The aim is to find the biaxial strain in the (0001) plane at which WMoSeS3 (P3m1) attains a density of 7.002 g/cm³, to within 0.030 g/cm³. Calculations with MACE-MPA-0+D3(BJ) in MACE provide the answer. We restrict the runs to -3, -1.5, 0, +1.5 and +3 %, and no intermediate settings are computed.

A first run at 0 % returns 6.843 g/cm³. The current result is too low, and stretching a crystal usually lowers its density. The next run therefore uses -3 % and yields 7.133 g/cm³. A linear estimate places the target at about -1.6 %. Taking the nearest available setting, -1.5 %, we obtain 6.991 g/cm³. This meets the target of 7.002 g/cm³ within the tolerance, so no further runs are needed.